Finding a crystal with a set maximum atomic spin moment among crystals that contain platinum

We searched 11 crystals that contain platinum for one with a maximum atomic spin moment of 2.88 μB (within 0.04 μB). Candidates were calculated one after another with PBE in VASP.

The table below lists the mean nearest-neighbour distance of each candidate, taken from earlier calculations.

| candidate | mean nearest-neighbour distance (Å) |
|---|---|
| Fe3Pd3Pt2 (P-4m2) | 2.71 |
| Fe3Ni3Pt2 (Pmmm) | 2.60 |
| MnPt3 (Cu3Au type) | 2.78 |
| Fe5Co4Pt (P4/mmm) | 2.48 |
| Fe5Ni3Pt2 (R-3m) | 2.46 |
| MnFePt2 (I-4m2) | 2.69 |
| Co2PdPt (P4/mmm) | 2.66 |
| Fe2Ni9Pt (P4/mmm) | 2.49 |
| FeNi2Pt (R-3m) | 2.52 |
| Fe2Ni8PdPt (P2/m) | 2.50 |
| MnNi4Pt2Ru (Pmm2) | 2.58 |

Earlier results for crystals that contain platinum showed that those with a larger mean nearest-neighbour distance mostly have a larger maximum atomic spin moment. This guided the choice of candidates. The search began with Fe2Ni8PdPt. Its maximum atomic spin moment was 2.95 μB. Since the result was too high, we chose Fe2Ni9Pt, with a smaller mean nearest-neighbour distance (2.49 Å). Its result was 2.88 μB. Fe2Ni9Pt gave 2.88 μB, which met the target. That was two runs in total.